The task is to find, among 14 crystals of four elements, one whose density is 5.3 g/cm³, within 0.1 g/cm³. I calculate candidates one by one with MACE-MPA-0 in MACE 0.3.16.

The mean atomic mass is known for all candidates, as listed below.

| candidate | structure | mean atomic mass (u) |
|---|---|---|
| Co2PtRuSi8 | P2/m | 53 |
| RhIr3Sb4Se4 | R3 | 124 |
| Zr2NbGeO8 | P-4m2 | 40 |
| Li2NbBiO6 | R-3 | 41 |
| LiInNi2F8 | I422 | 33 |
| NaLaTi2O6 | I-42m | 35 |
| Sc2InBN4 | I-4m2 | 34 |
| FeCo4CuS8 | F-43m | 44 |
| Si3Ge2PbN8 | Pm | 39 |
| CaZrAl2O6 | R32 | 28 |
| ScTaSbP | P-6m2 | 95 |
| CaAlCdSi2 | P3m1 | 47 |
| MgZnSn2O4 | Pmmm | 49 |
| NbWMoSi6 | Imm2 | 60 |

For crystals of four elements, earlier results show the mean atomic mass and the density mostly rising together. I use this to pick the next candidate.

I start with ScTaSbP, which gives 8.0 g/cm³. Since the result lies above the target, I pick Co2PtRuSi8, whose mean atomic mass is lower at 53 u. It gives 6.2 g/cm³. A straight line through the last two results puts the target at a mean atomic mass of about 32 u. Of the crystals left, LiInNi2F8 comes nearest (33 u), and it gives 4.8 g/cm³. Going by a straight line through the last two results, the target lies near a mean atomic mass of 40 u. The closest remaining candidate is Zr2NbGeO8, at 40 u, which gives 5.8 g/cm³. A linear estimate places the target at a mean atomic mass near 36 u. Among the remaining crystals, NaLaTi2O6 with 35 u is closest. It gives 5.0 g/cm³. Since the result lies below the target, I pick Si3Ge2PbN8, whose mean atomic mass is higher at 39 u. It gives 5.3 g/cm³. This meets the target 5.3 g/cm³ within the tolerance, and the search ends with this crystal.